# Searching crystals that contain aluminium for a target effective electron mass

Among 12 crystals that contain aluminium, we seek one with an effective electron mass of 0.37 mₑ, allowing a deviation of 0.01 mₑ. Each candidate is calculated separately with TPSS, using VASP. The crystal structures used here had already been relaxed with PBE before these calculations were run.

Earlier calculations give the band gap of each candidate, and these values are listed in the following table.

| candidate | structure | band gap (eV) |
|---|---|---|
| Al3GaB2N6 | P3m1 | 2.375 |
| Al2Ga3As4P | R3m | 1.019 |
| AlGa3As2P2 | R3m | 1.113 |
| AlIn3As2P2 | R3m | 0.472 |
| SrAl2SnO6 | R32 | 0.736 |
| AlGaIn2N4 | Cm | 0.660 |
| LuYAl2O6 | P-3m1 | 3.646 |
| SrHfAl2O6 | R32 | 3.787 |
| AlInO3 | R32 | 2.396 |
| ScAlN2 | R-3m | 0.804 |
| Al3InO6 | R3 | 3.586 |
| NaLiAl2O4 | Pc | 4.194 |

Earlier results for crystals that contain aluminium show that those with a larger band gap mostly have a larger effective electron mass, and this guided the choice of candidates. The search begins with AlGa3As2P2, and the calculation gives 0.09 mₑ. That result is too low, so the next candidate is a crystal with a larger band gap: Al3InO6, whose band gap is 3.586 eV. It gives 0.34 mₑ. A straight line through the last two results puts the target at a band gap of about 3.883 eV. Of the candidates left, SrHfAl2O6 comes closest, with 3.787 eV, and gives 0.61 mₑ. That result is too high, so the next candidate is a crystal with a smaller band gap: LuYAl2O6, whose band gap is 3.646 eV. It gives 0.38 mₑ. This crystal is the one that was looked for, and the search stopped here.